Suppose we need the band gap of SrBi2O6 (P-31m) to be 2.349 eV, within 0.020 eV. We find the pressure that achieves this by calculating with MVS in VASP at one setting after another. Keep in mind that a different method, r2SCAN, was used to relax the crystal structures before these calculations were done. The calculations can only be run at the following settings: 0, 3, 6, 9 and 12 GPa.

Our first calculation is at 9 GPa. The result is 2.493 eV.

We are above the target. To learn which way to go, we need a second run, and at 6 GPa it gives 2.452 eV.

Drawing a straight line through the last two results, we expect the target near -1.5 GPa. We take the closest setting we can, 0 GPa, and get 2.307 eV.

Assuming the result changes linearly through the last two runs, the target lies at about 1.7 GPa. Using the nearest possible setting, 3 GPa, we obtain 2.388 eV.

Here the search stops without success. Settings 0 GPa and 3 GPa sit next to each other, and their results fall on either side of 2.349 eV, but neither is close enough. The nearer one is 3 GPa, which gave 2.388 eV. Drawing a straight line between the two results puts the target at roughly 1.6 GPa.